Task: pick out, from 10 crystals of space group Pbam, one with a mean nearest-neighbour distance of 2.2926 Å (within 0.0400 Å). The mean nearest-neighbour distance comes from PET-MAD-S 1.6 runs in UPET, one crystal per run. The mean atomic mass of each candidate is known in advance. Here it is.

| candidate | mean atomic mass (u) |
|---|---|
| Cd2SnO4 | 58.2 |
| Ta2O5 | 63.1 |
| Ta2S5 | 74.6 |
| Cs2HgS2 | 106.1 |
| Sc2Pt3Si2 | 104.5 |
| Nb2Pd3Se8 | 87.4 |
| Al4Bi2O9 | 44.7 |
| Cs2HgTe2 | 144.3 |
| Ca2SnO4 | 37.6 |
| Nb2S5 | 49.4 |

We use a rule from earlier results for crystals of space group Pbam. A higher mean atomic mass usually comes with a larger mean nearest-neighbour distance. This guides the choice.

The first candidate is Ca2SnO4. Its mean nearest-neighbour distance comes out at 2.1546 Å.

This is below the target. Next comes Nb2S5, whose mean atomic mass is higher: 49.4 u. It gives 2.2752 Å.

Nb2S5 meets the target with 2.2752 Å. The search took two runs.